For Si2GeSn (P31m), the share of Ge replaced by C is changed until the density comes to 4.30 g/cm³, within 0.01 g/cm³. Method: PBEsol. Program: VASP. Runs are available only at 0, 33.3, 66.7 and 100 %.

At 33.3 %, the first run gives 4.41 g/cm³. The result is too high. One point does not give a direction. So the next run is at 0 %, giving 4.30 g/cm³. That is close enough to 4.30 g/cm³. Search done after two runs.